This part records a search among 16 crystals of three elements for a Fermi velocity of 6.665 ×10⁵ m/s, within 0.200 ×10⁵ m/s. Each candidate was calculated on its own with PBE in Quantum ESPRESSO 7.5. All structures come from an earlier relaxation with LDA, and I used them as they were.

The mean atomic mass of each candidate was already known. I list it below.

```
candidate  structure  mean atomic mass (u)
CuPbO2        P4/mmm                    76
NbAlRu2       P4/mmm                    81
TaWMo           Fmm2                   154
ZrNbN2          P3m1                    53
TaNbN2          P3m1                    75
MnZn2Ni       P4/mmm                    61
Nb2WMo          P2/m                   116
NiPtSi2         P4mm                    77
PdPTe             Cm                    88
In2CoNi       P4/mmm                    87
Nb2AsP          Imm2                    73
HfNbN2          P3m1                    75
MgHfSb2         R-3m                   112
In2SbP            Cm                    96
CaCuO2        P4/mmm                    34
TaNbP2          P3m1                    84
```

Among crystals of three elements, the earlier calculations mostly pair a higher mean atomic mass with a higher Fermi velocity. I applied this rule only to crystals of three elements when choosing the next candidate.

For the first candidate, HfNbN2, I obtained 2.633 ×10⁵ m/s. To bring the value up, I turned to a crystal with a higher mean atomic mass. That was Nb2WMo, at 116 u, which gave 6.811 ×10⁵ m/s. The value is close enough to 6.665 ×10⁵ m/s, so this crystal is the one I wanted, found after two runs.